Using PET-MAD-S 1.6 in UPET, we search 13 films with (11-20) faces for one with a surface energy of 2.1 J/m², allowing a deviation of 0.1 J/m². Candidates are calculated one at a time. The table below collects the mean nearest-neighbour distance of the candidates, taken from earlier calculations.

```json
[
  {"candidate": "MgHgTeSe(11-20)", "crystal structure": "P3m1", "film": "8.9 Å", "mean nearest-neighbour distance (Å)": 2.624},
  {"candidate": "CoPtO2(11-20)", "crystal structure": "R-3m", "film": "8.6 Å", "mean nearest-neighbour distance (Å)": 1.892},
  {"candidate": "MgTe(11-20)", "crystal structure": "wurtzite", "film": "6.8 Å", "mean nearest-neighbour distance (Å)": 2.743},
  {"candidate": "PdPtF6(11-20)", "crystal structure": "R-3", "film": "5.3 Å", "mean nearest-neighbour distance (Å)": 1.927},
  {"candidate": "MgZnTe2(11-20)", "crystal structure": "P3m1", "film": "13.4 Å", "mean nearest-neighbour distance (Å)": 2.659},
  {"candidate": "CuScO2(11-20)", "crystal structure": "P6_3/mmc", "film": "8.1 Å", "mean nearest-neighbour distance (Å)": 1.877},
  {"candidate": "GaIn2AsN2(11-20)", "crystal structure": "P3m1", "film": "3.6 Å", "mean nearest-neighbour distance (Å)": 2.054},
  {"candidate": "In(11-20)", "crystal structure": "R-3m", "film": "9.0 Å", "mean nearest-neighbour distance (Å)": 3.227},
  {"candidate": "Al3GaAs3P(11-20)", "crystal structure": "R3m", "film": "8.0 Å", "mean nearest-neighbour distance (Å)": 2.396},
  {"candidate": "Ga2SbAs(11-20)", "crystal structure": "R3m", "film": "8.5 Å", "mean nearest-neighbour distance (Å)": 2.494},
  {"candidate": "AlAg(11-20)", "crystal structure": "R-3m", "film": "7.4 Å", "mean nearest-neighbour distance (Å)": 2.736},
  {"candidate": "CdPbTe2(11-20)", "crystal structure": "R-3m", "film": "9.0 Å", "mean nearest-neighbour distance (Å)": 2.877},
  {"candidate": "Cu2PBr(11-20)", "crystal structure": "R3m", "film": "3.6 Å", "mean nearest-neighbour distance (Å)": 2.219}
]
```

Among films with (11-20) faces, earlier results suggest that the surface energy is mostly lower when the mean nearest-neighbour distance is larger. The search makes use of this trend.

First, we calculate AlAg(11-20). The result is 1.1 J/m².

That is too low. Moving to a smaller mean nearest-neighbour distance, we take CoPtO2(11-20), whose mean nearest-neighbour distance is 1.892 Å. Its result is 2.1 J/m².

This result meets the tolerance, so this crystal is the one we wanted.